The task is to find, among 12 crystals of four elements, one with a minimum direct gap of 0.8 eV within 0.1 eV. The minimum direct gap is calculated with r2SCAN+rVV10 in the unnamed code, candidate by candidate.

For each candidate, the volume per atom from earlier calculations is listed below.

| candidate | structure | volume per atom (Å³) |
|---|---|---|
| MgZnSn2O6 | R3 | 11.246 |
| Pt4SeS3O4 | P3m1 | 14.412 |
| ScPbSbBr2 | P-6m2 | 43.572 |
| WMoTe2Se2 | P3m1 | 23.056 |
| SrCaTi2O6 | Pmm2 | 11.684 |
| KCSN | Pbcm | 20.180 |
| Ba2TaBiO6 | R-3 | 15.616 |
| LuPbAsI2 | P-6m2 | 43.594 |
| ZrHfTi2O8 | Pmmm | 11.539 |
| ZrSn2Pb3O9 | Pmm2 | 13.882 |
| Cd2Ge2AsP3 | C2 | 22.856 |
| YCuCl2F2 | P4mm | 16.864 |

Earlier results show that for crystals of four elements the volume per atom and the minimum direct gap mostly move in opposite directions: a larger volume per atom, a smaller minimum direct gap. The choice follows this rule.

Run 1, MgZnSn2O6: 2.8 eV. Since the value is too high, we pick WMoTe2Se2, whose volume per atom is larger at 23.056 Å³. The result is 0.6 eV. A linear estimate from the last two results places the target near a volume per atom of 21.982 Å³. The closest remaining candidate is Cd2Ge2AsP3, at 22.856 Å³, which gives 1.0 eV. With all three runs done, the search has not reached its target of 0.8 eV. The volume per atom sought should fall between 22.856 Å³ and 23.056 Å³, as the results and the search rule indicate, but the untried candidates all lie outside that range. The closest value, 1.0 eV, belongs to Cd2Ge2AsP3.